At which biaxial strain in its plane does the ionisation energy of GeS (single layer) come to 4.83 eV, within 0.01 eV? This was determined from PBEsol calculations in the unnamed plane-wave code. The available settings are limited to 0, +0.5, +1 and +1.5 %.

Starting at +0.5 %, the result is 4.67 eV. Because the value lies below the target and the direction is unknown after one run, a run at +1 % followed. It gives 4.75 eV. From a straight line through the two most recent results, the target should be met near +1.50 %. The run was made at +1.5 %, the nearest possible setting, giving 4.83 eV. With this, the tolerance is satisfied and the search was stopped.